## Search for the biaxial strain in its plane that gives Bi3SbTe4Se2 (single layer) a target band gap

At which biaxial strain in its plane does Bi3SbTe4Se2 (single layer) have a band gap of 0.921 eV? A deviation of up to 0.008 eV is accepted. The search uses PBEsol calculations run in VASP. Only the settings -0.75, 0, +0.75 and +1.5 % are available for runs.

Run 1: 0 %. Result: 0.864 eV.
The result lies below the target. The direction of change is not yet known. A second run follows at +0.75 %. It gives 0.807 eV.
Drawing a straight line through the last two runs puts the target at about -0.75 %. The run is made at -0.75 %, as close as possible. It gives 0.918 eV.
The target of 0.921 eV is met within the tolerance. The search stops here.

All runs from this protocol are collected in the following table. They appear in the order of execution.

| strain (%) | band gap (eV) |
|---|---|
| 0 | 0.864 |
| 0.75 | 0.807 |
| -0.75 | 0.918 |